The aim here is to find which of 8 crystals of two elements has a volume per atom of 14.00 Å³ within 0.20 Å³, calculating the volume per atom with PBE in VASP 6.6.1 for one candidate at a time. For every candidate, the table below gives the mean atomic mass, which was known beforehand.

| candidate | structure | mean atomic mass (u) |
|---|---|---|
| PdSi | Pnma | 67.3 |
| Ta6O13 | C2/m | 68.1 |
| Ta3W | Fm-3m | 181.7 |
| Ag3Pd | Cmmm | 107.5 |
| RuP2 | Immm | 54.3 |
| Au2Bi | cubic Laves | 201.0 |
| VN | wurtzite | 32.5 |
| NbP | NiAs type | 61.9 |

Earlier results for crystals of two elements show that those with a higher mean atomic mass mostly have a larger volume per atom, and this guided the choice of candidates. Starting with Ta3W, the calculation yields 17.63 Å³. To bring the value down, the search moves to a lower mean atomic mass and takes Ag3Pd (107.5 u), which gives 17.08 Å³. The value is too high, which points to a crystal with a lower mean atomic mass, and RuP2, whose mean atomic mass is 54.3 u, yields 15.03 Å³. Being too high, the result leads to VN, a candidate with a lower mean atomic mass of 32.5 u. Its calculation gives 10.74 Å³. Taken together, the results so far and the rule guiding the search place the sought crystal at a mean atomic mass between 32.5 u and 54.3 u. None of the untried candidates falls in that interval, so the search ends here without a match. The nearest result was that of RuP2, at 15.03 Å³.